## Setting the minimum direct gap of Ba3MgNb2O9 (P-3m1) by varying the strain along [0001] under uniaxial stress

The question is this. At which strain along [0001] under uniaxial stress does the minimum direct gap of Ba3MgNb2O9 (P-3m1) reach 3.405 eV, within 0.007 eV? Calculations with r2SCAN in VASP 6.6.1 will answer it. The choice of setting is limited. A run can be made at -3.6, -2.4, -1.2 and 0 % only.

The search starts at 0 %, which gives 3.479 eV.

The value from the first run is too high. That run used the outermost setting, so nothing lies further in that direction. We therefore turn to −1.2 %, and obtain 3.445 eV.

Drawing a straight line through the last two points, we expect the target near −2.6 %. The run at −2.4 %, the nearest setting, gives 3.407 eV.

This lies within the tolerance of the target, so the search ends.